## Selecting from crystals of three elements by maximum zone-centre phonon frequency without LO shift

Among 11 crystals of three elements, we look for one whose maximum zone-centre phonon frequency without LO shift is 227.7 cm⁻¹, allowing 10.0 cm⁻¹. Each candidate's maximum zone-centre phonon frequency without LO shift is calculated in turn using PBEsol in the unnamed plane-wave code.

For reference, the table lists the volume per atom of each candidate, taken from earlier calculations.

| candidate | structure | volume per atom (Å³) |
|---|---|---|
| TiNb2Si2 | P4/mbm | 15.276 |
| Ta2GeSn | P3m1 | 21.958 |
| BaPd2As2 | I4/mmm | 20.590 |
| Al2NiPt | I4/mmm | 13.167 |
| GaInS3 | R32 | 19.922 |
| Ga4Sb3As | Amm2 | 27.044 |
| TaWN | P3m1 | 12.637 |
| SiCO4 | P2_1 | 9.861 |
| CoPd3Si8 | Pm-3m | 14.831 |
| Hg3Te2Se | Imm2 | 32.523 |
| Ga2PN | P4/mmm | 13.248 |

Among crystals of three elements, a larger volume per atom has mostly gone together with a lower maximum zone-centre phonon frequency without LO shift in earlier results. This trend, which we apply only within crystals of three elements, guides our choice.

1. We start with Ga2PN and obtain a maximum zone-centre phonon frequency without LO shift of 389.5 cm⁻¹.
2. The result is too high, so we pick TiNb2Si2, which has a larger volume per atom of 15.276 Å³. Its calculation gives 486.9 cm⁻¹.
3. This goes against the rule of thumb, since TiNb2Si2 lands further from the target. Other things than the volume per atom matter too, and the search carries on. Since the result is above the target, we turn to a crystal with a larger volume per atom, namely Ta2GeSn (21.958 Å³). It gives 242.7 cm⁻¹.
4. Since the result is above the target, we turn to a crystal with a larger volume per atom, namely Ga4Sb3As (27.044 Å³). It gives 231.7 cm⁻¹.

We have therefore found the crystal in question and can stop here.